Which biaxial strain in the (001) plane gives Na3SbSe4 (I-43m) a volume per atom of 26.50 Å³, within 0.02 Å³? Each run is an r2SCAN calculation in VASP 6.6.1. The available settings are 0, +0.5, +1 and +1.5 %, and no runs can be made at other values.

The first run, at +0.5 %, gives 26.40 Å³.

The value so far is too low. Since stretching a crystal usually gives it more volume, the next setting is +1.5 %, which gives 26.67 Å³.

A straight line through the last two runs reaches the target at about +0.87 %. Nearest available setting: +1 %, giving 26.50 Å³.

That lies close enough to the target of 26.50 Å³, and the search stops here after three runs.